This section searches 12 crystals that contain nitrogen for a band gap of 1.683 eV, within 0.100 eV. Each candidate is calculated in turn with G0W0@PBE in VASP 6.6.1. A prior relaxation with r2SCAN provided the structures for these calculations. For every candidate, the mean atomic mass is already known. It is given in the table below.

```
candidate,structure,mean atomic mass (u)
InBN2,P3m1,38.4
ZnGa2SnN4,Pm,47.4
Ga2BN3,R3,32.0
TiGeN2O,Cc,32.9
GaBN2,R3m,27.1
GaBN2,P3m1,27.1
CaTaNO2,P4/mmm,53.4
AlBN2,P-4m2,16.5
YGa2BN4,P3m1,36.9
AlIn2N3,Immm,49.8
AlBN2,P3m1,16.5
InAlN2,P-4m2,42.5
```

The choice of candidates is guided by earlier results. For crystals that contain nitrogen, those with a higher mean atomic mass mostly have a smaller band gap.

The search starts with GaBN2 (P3m1). The result is 4.782 eV. The result is too high. So the search turns to a higher mean atomic mass. The choice is AlIn2N3, at 49.8 u. Its result is 1.671 eV. This is within the tolerance. This crystal is the one sought.